The question addressed here is what pressure gives ScInCdO4 (R3m) a density of 5.573 g/cm³, to within 0.020 g/cm³. Each step is a calculation with PBE, carried out in CP2K. The available settings are limited to 0, 3, 6 and 12 GPa.

Starting at 6 GPa, the value obtained is 5.814 g/cm³.

The current value is too high, and pressure raises the density. The search therefore continued with 3 GPa, which produced 5.699 g/cm³.

On a straight-line estimate the target falls at about −0.3 GPa, so the next run is at the nearest setting, 0 GPa. It gives 5.577 g/cm³.

As this is close enough to the target of 5.573 g/cm³, no further runs were needed.